A worked search through crystals that contain antimony for a given Young's modulus

Here it is shown how one of 13 crystals that contain antimony can be found with a Young's modulus within 2.0 GPa of 65.4 GPa. Each calculation is made with LDA in CP2K and covers a single candidate.

The formation energy of each candidate is known from earlier calculations and is listed in the following table.

| candidate | formation energy (eV/atom) |
|---|---|
| Ca2CdSb (Amm2) | -0.76 |
| BiSbTe3 (P2/m) | -0.15 |
| Ga3SbAs2 (P3m1) | -0.24 |
| Al4SbAs3 (Pm-3m) | -0.15 |
| Bi2Sb4Te3Se6 (C2/m) | -0.19 |
| AlGa2InSb4 (Pm) | -0.14 |
| GaAlSb2 (P3m1) | -0.16 |
| In3SbAs2 (I-4m2) | -0.16 |
| AlGaSbAs (Pmm2) | -0.26 |
| InBiSb2Te6 (R3m) | -0.18 |
| In3Sb2P (Imm2) | -0.12 |
| Al3SbAs2 (I-4m2) | -0.37 |
| Al3GaSb4 (P-43m) | -0.18 |

The choice of candidates can be guided by earlier results for crystals that contain antimony. In those, the Young's modulus was mostly lower when the formation energy was higher.

First, Ga3SbAs2 is calculated, and a value of 96.8 GPa is found. The value is too high. The next candidate is therefore In3Sb2P, whose formation energy of -0.12 eV/atom is higher, and 66.0 GPa is found for it. This result lies within the tolerance, and the search among the crystals is stopped here after two runs.